This entry seeks the strain along [111] under uniaxial stress at which AlCu3 (Fm-3m) has a volume per atom of 12.10 Å³. A deviation of 0.01 Å³ is accepted. The runs use r2SCAN in VASP 6.6.1. Each run must use one of the settings -0.5, 0, +0.5 and +1 %.

The search starts at +1 %. The value there is 12.17 Å³. It is known that stretching a crystal usually gives it more volume. The value reached so far is too high. The next run therefore uses +0.5 %. Its result is 12.13 Å³. By a linear estimate, the target lies near +0.12 %. The next run uses 0 %, which is nearest. It gives 12.10 Å³. This lies within the tolerance, and the search ends.